Among 13 crystals of space group Pm that contain oxygen, I look for one whose band gap is 1.19 eV within 0.10 eV. Each candidate gets its own r2SCAN+rVV10 calculation in VASP. I took the structures from an earlier relaxation with r2SCAN. The candidates and their known mean atomic mass are as follows.

```json
[
  {"candidate": "MgCdSn2O4", "mean atomic mass (u)": 54.77},
  {"candidate": "MgCdGe2O4", "mean atomic mass (u)": 43.25},
  {"candidate": "MgCdPb2O4", "mean atomic mass (u)": 76.89},
  {"candidate": "TaNbO5", "mean atomic mass (u)": 50.55},
  {"candidate": "SiGe2SnO8", "mean atomic mass (u)": 35.00},
  {"candidate": "HfSiGe2O8", "mean atomic mass (u)": 39.99},
  {"candidate": "Ba2SrTi3O9", "mean atomic mass (u)": 43.32},
  {"candidate": "HfTi2WO8", "mean atomic mass (u)": 48.84},
  {"candidate": "MgZnO2", "mean atomic mass (u)": 30.42},
  {"candidate": "Hf2NbWO8", "mean atomic mass (u)": 63.48},
  {"candidate": "TaVO5", "mean atomic mass (u)": 44.56},
  {"candidate": "HfTiNbWO8", "mean atomic mass (u)": 52.59},
  {"candidate": "Hf2WMoO10", "mean atomic mass (u)": 56.91}
]
```

In earlier results for crystals of space group Pm that contain oxygen, the band gap mostly went down when the mean atomic mass went up. This guides the search.

First I calculate Ba2SrTi3O9 and get 2.43 eV. Too high, so I move to a higher mean atomic mass and pick Hf2WMoO10 (56.91 u). The result is 1.23 eV. This is the crystal I was looking for, so the search ends here.